The question is which of 11 crystals of space group Fmm2 that contain chlorine has an effective electron mass of 0.35 mₑ to within 0.01 mₑ. The effective electron mass is obtained candidate by candidate from PBEsol calculations in VASP 6.6.1. For reference, the table lists the band gap of each candidate, taken from earlier calculations.

```
candidate      band gap (eV)
Cs2Ga2Br3Cl3             0.8
Cs2Tl2Br3Cl3             0.4
Cs2AgAuBr5Cl             0.4
Cs2Pb2Br5Cl              1.7
Cs2TeI3Cl3               1.6
Cs2TeBr3Cl3              2.1
Cs2Al2Br3Cl3             1.3
Cs2AgAuBr3Cl3            0.4
Rb2InAgBr3Cl3            0.3
Cs2SnBr3Cl3              1.6
Cs2In2Br3Cl3             0.8
```

For crystals of space group Fmm2 that contain chlorine, earlier results indicate that the band gap and the effective electron mass mostly rise together, with a larger band gap going with a larger effective electron mass. We let this guide the search.

We start with Rb2InAgBr3Cl3 and obtain an effective electron mass of 0.20 mₑ.

That is too low, so the next candidate should have a larger band gap: Cs2TeI3Cl3, with 1.6 eV, which gives 0.40 mₑ.

A linear estimate based on the last two results gives a band gap of about 1.3 eV, and Cs2Al2Br3Cl3, with 1.3 eV, is closest among the remaining candidates. Its result is 0.34 mₑ.

We have therefore found the crystal in question and can stop here.